# Search for a target band gap among crystals that contain lanthanum

Calculations with r2SCAN in the unnamed code, made for one candidate at a time, are used to identify which of 14 crystals that contain lanthanum has a band gap of 3.96 eV, within 0.20 eV. For each candidate, the volume per atom is known from earlier calculations and is given here.

```
candidate,structure,volume per atom (Å³)
La3GdPt4Bi4,P-43m,27.3
BaLiLaTeO6,F-43m,12.8
LaScO3,cubic perovskite,13.3
NaLaZr2O6,Imm2,13.5
LaRh3B,Pm-3m,15.4
LaNi2,cubic Laves,16.3
La2Y2O,P4/mmm,26.1
La4C4SO3,Cm,19.2
LaN,wurtzite,21.9
La2GaNi8Cu,P-6m2,14.4
LaInAg2,Heusler,23.3
LaAs2,P2_1/c,25.5
LaBO3,Pnma,12.4
La2YSc3O9,P4/mmm,13.1
```

Among crystals that contain lanthanum, a larger volume per atom has mostly gone with a smaller band gap in earlier results. The choice of candidate follows this.

1. For the first candidate, La2Y2O, the band gap comes out as 0.00 eV.
2. Too low a result leads to La2GaNi8Cu, a candidate with a smaller volume per atom (14.4 Å³). The calculation gives 0.00 eV.
3. Since the result falls short of the target, the next candidate is BaLiLaTeO6, with a smaller volume per atom of 12.8 Å³. Its result is 3.93 eV.

That crystal meets the target of 3.96 eV, and the search stops here.